# Search over share of Te replaced by S for a target volume per atom of GeSnTeSe (Amm2)

The aim is a volume per atom of 25.95 Å³ for GeSnTeSe (Amm2), within 0.20 Å³, and the share of Te replaced by S needed for it is determined by calculation (PET-OMAD-S, UPET). Calculations can be carried out only at the following settings: 0, 33.3, 66.7 and 100 %.

A first run was made at 66.7 %, giving 24.07 Å³.

A second run at 0 % was needed, because the value was too low and one run alone gives no direction. It yielded 26.34 Å³.

The target lies between the results at 0 % and 66.7 %, so 33.3 % was tried next. It gave 25.40 Å³.

Between the neighbouring settings 0 % and 33.3 %, the results pass the target of 25.95 Å³, yet neither is within the tolerance. It is estimated by linear interpolation that the target is reached at about 14 %. The closest value obtained is 26.34 Å³, with 0 %.